I now ask what biaxial strain in the (001) plane brings the mean nearest-neighbour distance of Ge2SiN4 (Cc) to 1.782 Å, allowing a tolerance of 0.001 Å. To find out, I carried out a series of PBEsol calculations in GPAW. The available data are limited to the settings -1.5, -1, -0.5 and 0 %.

I started the search at 0 %, where the value comes out as 1.789 Å. The search has so far produced a value that is too high. As stretching a crystal usually moves its atoms apart, the setting to try next is -0.5 %. Its result is 1.786 Å. The straight line through the previous two results meets the target near -1.17 %. I chose -1 % as the closest setting and obtained 1.782 Å. This lies within the tolerance of the target, so I end the search here, after three runs.

I summarise the runs of this section in the table below, keeping the order in which they were done.

\begin{tabular}{lr}
\hline
strain (\%) & mean nearest-neighbour distance (Å) \\
\hline
0 & 1.789 \\
-0.5 & 1.786 \\
-1 & 1.782 \\
\hline
\end{tabular}